Tuning the mean nearest-neighbour distance of Cu (hcp) through the biaxial strain in the (10-10) plane

The aim is to find the biaxial strain in the (10-10) plane at which Cu (hcp) has a mean nearest-neighbour distance of 2.5407 Å, to within 0.0010 Å. Each run uses MEAM in LAMMPS. Runs can be performed at 0, +0.75, +1.5 and +2.25 % and at no other settings.

A first calculation at +1.5 % yields 2.5363 Å.

The result lies below the target. To learn which way to move, a second run is made at +0.75 %. It gives 2.5436 Å. The results for +0.75 % and +1.5 %, two neighbouring settings, enclose the target of 2.5407 Å, yet neither is within the tolerance. No setting is found. The best available is +0.75 %, with 2.5436 Å. Linear interpolation between the two suggests about +1.05 %.